# How to set the biaxial strain in the (10-10) plane so that NbMo2N3 (P-6m2) reaches a chosen density

The question is at which biaxial strain in the (10-10) plane the density of NbMo2N3 (P-6m2) reaches 8.920 g/cm³, within 0.010 g/cm³. I answered it with PBEsol calculations in VASP. For this one, runs can be done at -1, -0.5, 0, +0.5 and +1 % and nowhere in between.

The run at 0 % is the starting point, and it yields 8.994 g/cm³. At this point the result is too high. The physics helps here: stretching a crystal usually lowers its density. So +0.5 % is the sensible next step, and it returns 8.941 g/cm³.

Moving on in the same direction, to +1 %, gives 8.887 g/cm³. No setting hits the target. The neighbouring settings +0.5 % and +1 % give results on either side of 8.920 g/cm³, but neither is within the tolerance. The closer one is +0.5 %, with 8.941 g/cm³. A straight line between the two results reaches 8.920 g/cm³ at about +0.69 %.